I looked for a crystal among 15 crystals that contain oxygen with a volume per atom of 15.2 Å³, within 0.3 Å³, calculating the volume per atom for one candidate at a time with MACE-MPA-0 in MACE. Each candidate's mean atomic mass is known in advance, as shown in the table below.

| candidate | mean atomic mass (u) |
|---|---|
| Sr6SiGeO2 (Imm2) | 65.8 |
| Ce2AlRuO6 (P4/mmm) | 50.4 |
| La2ZrCoO6 (Fm-3m) | 52.4 |
| MgZnGa2In2O8 (Pm) | 41.9 |
| Hf3Si4GeO16 (P1) | 40.7 |
| Sr3TiO5 (I4/mcm) | 43.4 |
| La4AlCuO8 (C2/m) | 55.3 |
| LaScCO (R3m) | 53.0 |
| ZrHfSnPbO6 (F-43m) | 69.2 |
| CaZn2O3 (I-4m2) | 36.5 |
| KLaHfTiO6 (F-43m) | 50.0 |
| SrCaZrHfO6 (I-4) | 49.3 |
| Mg3Zn2O5 (Immm) | 28.4 |
| Si2CO6 (C2) | 18.2 |
| Si3SnO8 (Pmm2) | 27.6 |

I picked the next candidate using a trend seen in earlier results for crystals that contain oxygen, where those with a higher mean atomic mass mostly also have a larger volume per atom.

The volume per atom of La2ZrCoO6, the first candidate, is 13.3 Å³.

Because this is too low, I picked LaScCO next, with a higher mean atomic mass (53.0 u). The calculation yields 15.3 Å³.

The search therefore ends here, with this crystal as the one sought.